**Finding the right density among crystals that contain silicon**

Which of 14 crystals that contain silicon has a density of 12.2 g/cm³, to within 0.3 g/cm³? To find out, the density is calculated for one candidate at a time with optB88-vdW in SIESTA.

The table below gives the mean atomic mass, already known, for each of the candidates.

```
candidate            mean atomic mass (u)
Mg3SiGe2P3N3 (P31m)                 31.77
Si3Pb (Fmm2)                        72.86
ZrHfSiGeO8 (I-4m2)                  41.54
TiSiSn2O8 (C2/m)                    36.78
Si3Sn (P-4m2)                       50.74
ZrSi (Cmmm)                         59.65
TiIrSi (P-62m)                      89.39
Pt2SiGe (P2_1/m)                   122.72
Ta3Si4Ge2 (C222)                    88.94
Si3PbC4 (P3m1)                      42.44
CoIrSi4 (P4/mmm)                    60.58
ScVSi2 (Pmn2_1)                     38.02
Si3Ge3N8 (Imm2)                     29.59
HfNbSi2C4 (P3m1)                    46.95
```

The choice is guided by what earlier results show for crystals that contain silicon: those with a higher mean atomic mass mostly also have a higher density.

The search opens with ScVSi2, and the result is 4.0 g/cm³. That is too low, so the next candidate should have a higher mean atomic mass: Pt2SiGe, with 122.72 u. It gives 12.3 g/cm³. This crystal is the one the search set out to find.